### Progress report: strain along [0001] under uniaxial stress and the volume per atom of Ta2InSnS4 (P-6m2)

I am looking for the strain along [0001] under uniaxial stress at which the volume per atom of Ta2InSnS4 (P-6m2) comes to 20.29 Å³ (within 0.03 Å³), using PBEsol in VASP 6.6.1. I have set up calculations at -1.5, -0.75, 0, +0.75 and +1.5 % only. Settings between these values are not possible.

I started at 0 %, which gives 20.40 Å³. The value so far was too high. Since stretching a crystal usually gives it more volume, I moved to −1.5 %, on the side this points to, and obtained 20.14 Å³. A straight line through the last two runs reaches the target at about −0.63 %. The nearest available setting is −0.75 %, which gives 20.27 Å³. That is close enough to the target of 20.29 Å³, and the search ends here.

The table below lists all the runs I have described so far, in the order I made them.

<table>
<tr><th>strain (%)</th><th>volume per atom (Å³)</th></tr>
<tr><td>0</td><td>20.40</td></tr>
<tr><td>−1.5</td><td>20.14</td></tr>
<tr><td>−0.75</td><td>20.27</td></tr>
</table>